Using LDA in SIESTA, we calculate the density of states near the Fermi level of 11 crystals of space group Fm-3m one by one until one reaches 0.91 states/eV per atom within 0.04 states/eV per atom. The crystal structures were relaxed beforehand with r2SCAN. The mean atomic mass of each candidate is already known:

| candidate | mean atomic mass (u) |
|---|---|
| Pt7Sb | 185.92 |
| Sr2WMoO6 | 55.10 |
| Ni3Sn | 73.70 |
| KBaV2O6 | 37.43 |
| KBaTa2O6 | 63.43 |
| Au7W | 195.33 |
| ZrCoF6 | 33.02 |
| Ni7Sb | 66.58 |
| Cu7W | 78.58 |
| Pd7Sb | 108.34 |
| K2TaCl6 | 52.43 |

For crystals of space group Fm-3m, earlier results link a higher mean atomic mass mostly to a higher density of states near the Fermi level. The next candidate is chosen accordingly.

We start with Ni7Sb. Its density of states near the Fermi level comes out as 1.44 states/eV per atom. Above target. The next candidate, ZrCoF6, has a lower mean atomic mass of 33.02 u and gives 0.92 states/eV per atom. This is the crystal that was looked for, and the search ends.